To find a crystal with a density of states near the Fermi level of 1.6 states/eV per atom, within 0.1 states/eV per atom, among 12 crystals that contain ruthenium, the candidates are calculated successively with PBEsol in FLEUR. Relaxation of the crystal structures was carried out in advance with PBE.

Each candidate is listed below with its mean atomic mass, which does not need to be calculated.

\begin{tabular}{lrr}
\hline
candidate & structure & mean atomic mass (u) \\
\hline
PtRu2 & Immm & 132 \\
NiPt2Ru & P4/mmm & 137 \\
TaRu & CsCl type & 141 \\
Ru3Re & P6\_3/mmc & 122 \\
NiAgRu & Fmm2 & 89 \\
TiTaCoRu & P4mm & 97 \\
Co2NiRuSi4 & R-3m & 49 \\
LiIn2Ru & Heusler & 84 \\
NiRuGe2 & P4/mmm & 76 \\
FeRuSi4 & P4/mmm & 45 \\
NbRu2 & cubic Laves & 98 \\
Ru2W & cubic Laves & 129 \\
\hline
\end{tabular}

Earlier results for crystals that contain ruthenium show that those with a higher mean atomic mass mostly have a higher density of states near the Fermi level, and this guides the choice of candidates.

NiRuGe2 is calculated first and gives 0.6 states/eV per atom. The result lies below the target. A candidate with a higher mean atomic mass is therefore selected, namely TaRu, at 141 u, and its calculation yields 1.6 states/eV per atom. Accordingly, this is the crystal that was looked for, and no further candidates need be examined.